We search 10 crystals of four elements for a maximum zone-centre phonon frequency without LO shift of 254.84 cm⁻¹, within 10.00 cm⁻¹. Each candidate is calculated in turn with PET-OMat-S in UPET. For each candidate, the mean nearest-neighbour distance is known from earlier work. The table collects these results.

| candidate | structure | mean nearest-neighbour distance (Å) |
|---|---|---|
| EuGa2Se2S2 | Pm | 2.4657 |
| BaTi2PbS6 | P4/mmm | 2.5910 |
| BaSrIn4Bi4 | P-3m1 | 3.0623 |
| V8Al2C3N3 | P3m1 | 2.1099 |
| NiPdPt2Ge4 | Pm | 2.4715 |
| Cd3HgSe2S2 | Pm | 2.6054 |
| Ga3SbTe5Se | Cm | 2.6936 |
| In4Sb2PN | R3m | 2.5419 |
| NiCuRuMo | F-43m | 2.5803 |
| Al8SbAs2P5 | R3m | 2.4129 |

Among crystals of four elements, earlier results link a larger mean nearest-neighbour distance to a lower maximum zone-centre phonon frequency without LO shift in most cases. This guides the search.

Ga3SbTe5Se is calculated first. It gives 206.88 cm⁻¹. The result is too low. We turn to a smaller mean nearest-neighbour distance and choose Cd3HgSe2S2 (2.6054 Å). It yields 255.32 cm⁻¹. The crystal matches the target within the tolerance. The search ends.